At which strain along [001] under uniaxial stress does ScTaSi2O8 (I-4m2) reach a band gap of 3.529 eV, within 0.006 eV? This is answered with optB86b-vdW calculations in VASP. The structures were not relaxed with the method used here but with PBE. Only the settings -2, -1, 0, +1 and +2 % are available for calculation.

A first calculation at -2 % gives 3.613 eV.

A value that is too high at the end of the range leaves only one direction open. This was the case for the first run. The next run used -1 %. The calculation gave 3.593 eV.

A linear estimate gives about +2.2 %. The nearest setting that can be used is +2 %. It gives 3.493 eV.

The last two runs, joined by a straight line, point to about +0.9 %. The closest available setting, +1 %, gives 3.532 eV.

This result matches the target of 3.529 eV within the tolerance. The search ends here, after four runs.